The aim here is to find the pressure that gives MgZnBrN (R3m) a lattice parameter c of 18.013 Å, within 0.007 Å. I ran the calculations with LDA in CP2K. The available settings are 0, 0.5, 1 and 1.5 GPa. No runs are possible between or beyond these values.

My first run was at 0 GPa. It gave 18.111 Å. The current value is too high. Pressure usually shortens the lattice parameters, so I chose 1 GPa as the next setting. It gave 18.015 Å. Since this lies within the tolerance, no further runs were needed. The search took two runs in total.